Goal of this workflow: among 9 crystals that contain aluminium, find one whose minimum direct gap is within 0.200 eV of 4.088 eV. The candidates are calculated one at a time in Quantum ESPRESSO 7.5 at the PBE+D3 level. Before these calculations, the crystal structures had been relaxed with PBE. The table below lists the mean atomic mass of each candidate, which is already known.

\begin{tabular}{lr}
\hline
candidate & mean atomic mass (u) \\
\hline
Al2GaInO6 (R3) & 33.45 \\
AlGaInAs3 (Imm2) & 72.72 \\
Al2O3 (R-3) & 20.39 \\
Al6GaAs7 (R3m) & 54.00 \\
AlCuS2 (I-42d) & 38.66 \\
Al2SbAs (R3m) & 62.66 \\
Al4In4SbAs7 (Pm) & 75.84 \\
AlInP2 (P-4m2) & 50.94 \\
AlInO3 (R3c) & 37.96 \\
\hline
\end{tabular}

The search draws on a trend seen in earlier results for crystals that contain aluminium: a higher mean atomic mass mostly comes with a smaller minimum direct gap. Our first calculation is for AlInO3, with a result of 2.289 eV. The result is below the target. Next is Al2O3 (R-3), whose mean atomic mass is lower at 20.39 u, and it comes out at 5.725 eV. Going by a straight line through the last two points, the target should sit at a mean atomic mass of about 28.76 u. The best match still available is Al2GaInO6, with 33.45 u. Its result is 3.147 eV. The search ends here without a match. Based on the results so far and the rule that guided the search, the wanted crystal should have a mean atomic mass between 20.39 u and 33.45 u, but none of the untried candidates falls in that range. The closest result came from Al2GaInO6, at 3.147 eV.